Here the question is which of 14 films that contain silver reaches an ionisation energy of 6.111 eV, within 0.100 eV. We answer it by calculating one candidate after another with PBE in VASP.

Earlier calculations supply the band gap for all candidates, and the table below lists them.

```
candidate	crystal structure	film	band gap (eV)
Al2CuAgO4(11-20)	P-6m2	5.8 Å	1.11
Li2AgBr3(010)	C2/m	6.0 Å	2.76
BaAgO2(001)	Cmcm	8.7 Å	0.90
LiAgF2(100)	Pmn2_1	9.4 Å	1.19
Ba2AgAuBi2(11-20)	P-6m2	5.0 Å	0.70
Cs2GaAgF6(110)	Fm-3m	12.7 Å	2.67
InAgSe2(110)	I-42d	6.6 Å	1.32
Cs2GaAgCl6(11-20)	P-3m1	11.1 Å	2.22
CuAgBr2(11-20)	R3m	8.4 Å	1.00
Tl2Ag2AsCl(100)	Pmn2_1	9.2 Å	0.55
Na3Ag2Cl5(100)	C2/m	5.7 Å	2.34
AgInTe2(11-20)	R3m	9.3 Å	0.57
Li4CuAgSb2(11-20)	R3m	9.2 Å	0.29
BaAg2S2(10-11)	P-3m1	13.5 Å	0.92
```

Earlier results indicate that, within films that contain silver, the ionisation energy is mostly higher where the band gap is larger. This trend guides the selection.

The first candidate is BaAg2S2(10-11), and its ionisation energy is 4.788 eV.

Too low, so we pick a crystal with a larger band gap. The choice is Cs2GaAgCl6(11-20), at 2.22 eV, which gives 5.595 eV.

The value lies below the target, and Cs2GaAgF6(110), with a larger band gap of 2.67 eV, comes next. The calculation yields 6.402 eV.

From the last two results, a linear estimate places the target at a band gap of about 2.51 eV. We choose Na3Ag2Cl5(100), whose band gap of 2.34 eV is nearest, and obtain 6.181 eV.

This matches the target of 6.111 eV, and the search stops after four runs.